The question is which of 12 crystals of three elements has a maximum zone-centre phonon frequency without LO shift of 192 cm⁻¹, within 10 cm⁻¹. The maximum zone-centre phonon frequency without LO shift is calculated with PET-OMat-S in UPET, one candidate at a time.

Earlier calculations provide the mean nearest-neighbour distance of all candidates, as summarized below.

```
candidate  structure  mean nearest-neighbour distance (Å)
Li6MnO4       P6_3mc                               1.9185
NbV2C           Cmcm                               2.2537
Sn3Pb5Se8       P2/m                               3.0496
GaIn4Sb5         R3m                               2.8189
CaHfPt10      P6/mmm                               2.7349
Al2Ni7Sn2      P-6m2                               2.4214
NbCo2Ru         Pmm2                               2.6158
Ir4SiGe         R-3m                               2.4494
MnZnW           Ama2                               2.4150
Pd4BC           I422                               2.3280
Co3Pd3Sn2       R-3m                               2.5910
Al10NiW         P312                               2.7389
```

Within crystals of three elements, those with a larger mean nearest-neighbour distance have mostly shown a lower maximum zone-centre phonon frequency without LO shift in earlier results, and the selection follows this rule.

For CaHfPt10, the first candidate, the result is 257 cm⁻¹. With the result above the target, the search moves to a larger mean nearest-neighbour distance and takes Al10NiW (2.7389 Å), which gives 392 cm⁻¹. Contrary to the rule of thumb, Al10NiW takes the value further from the target, which shows that the mean nearest-neighbour distance alone does not decide it. The search goes on. The next candidate, Sn3Pb5Se8, has a larger mean nearest-neighbour distance of 3.0496 Å, chosen because the last result was too high. Its result is 135 cm⁻¹. Since the result falls short of the target, the next choice is GaIn4Sb5, whose mean nearest-neighbour distance of 2.8189 Å is smaller. It yields 191 cm⁻¹. With this result the crystal sought is found, and no further candidates are examined.